Calculations with GLLB-SC in GPAW were run one candidate at a time to find which of 9 crystals of three elements gives a minimum direct gap of 5.5 eV within 0.1 eV. Structural relaxation had been done separately, with r2SCAN. Known values of the mean atomic mass for the candidates are tabulated below.

```
candidate	structure	mean atomic mass (u)
ZnGeN2	R-3m	41.5
ZnSiN2	Pna2_1	30.4
Cd5SeS4	Cm	76.9
Ag2CO3	P2_1/m	46.0
CsTlF3	Fm-3m	78.9
Al2CdS4	I-4	42.1
SiGeO4	Cmmm	27.5
LiMgN	half-Heusler	15.1
Ca2AuSb	Heusler	99.7
```

Earlier results for crystals of three elements showed that those with a higher mean atomic mass mostly had a smaller minimum direct gap. This trend was used to choose the next candidate.

The initial candidate, Al2CdS4, yielded a minimum direct gap of 4.9 eV. Since the value fell short of the target, ZnSiN2 was chosen for its lower mean atomic mass of 30.4 u. The result was 5.4 eV. The result met the target of 5.5 eV within the tolerance, so this was the crystal being sought.